Among 11 crystals of four elements, the search looks for a minimum direct gap of 3.207 eV, allowing 0.200 eV. Each candidate is calculated separately with HSE06@PBE in GPAW. The structures used here come from a prior relaxation with PBEsol.

The following table gives the mean atomic mass of each candidate, known before the search.

| candidate | mean atomic mass (u) |
|---|---|
| HfSiGe2O8 (Pmmm) | 40 |
| BeCd2Te2S (I-4m2) | 87 |
| KCNO (Pbcm) | 20 |
| NaLaZr2O6 (Pmm2) | 44 |
| ZrGe2SnO6 (R3m) | 45 |
| Ga2In4As3P3 (Cm) | 76 |
| Mg2SiSnO6 (R3) | 29 |
| Sr2Ca2As2O (Imm2) | 60 |
| HfGePbO6 (P2) | 62 |
| LaYAl2O6 (I-42m) | 38 |
| TaGe2BiO6 (Amm2) | 63 |

The choice of the next candidate follows a trend from earlier results for crystals of four elements: where the mean atomic mass is higher, the minimum direct gap is mostly smaller.

The search starts with KCNO, which gives 6.243 eV. The result exceeds the target. Next comes Sr2Ca2As2O, whose mean atomic mass is higher at 60 u. Result: 2.024 eV. Linear estimate from the last two results: a mean atomic mass of about 49 u. The closest remaining candidate is ZrGe2SnO6, at 45 u. Result: 4.082 eV. The search ended without a match. From the results so far and the search rule, the wanted crystal should have a mean atomic mass between 45 u and 60 u. No untried candidate lies in that range. Closest result: ZrGe2SnO6, with 4.082 eV.